## Control of the in-plane stress of TiO2 (P4_2/mnm) through the biaxial strain in the (001) plane

This section determines the biaxial strain in the (001) plane at which TiO2 (P4_2/mnm) has an in-plane stress of 1.76 GPa, to within 0.40 GPa, using LDA calculations in CP2K 2026.2. I could run the calculations only at the following settings: -1, -0.5, +0.5 and +1 %.

My first calculation was made at −0.5 % and gave −2.06 GPa. The last result was too low, and because more stretching needs more tensile stress, the following run used +0.5 %. It returned 1.99 GPa. The result meets the target of 1.76 GPa within the tolerance, which ended the search after two runs.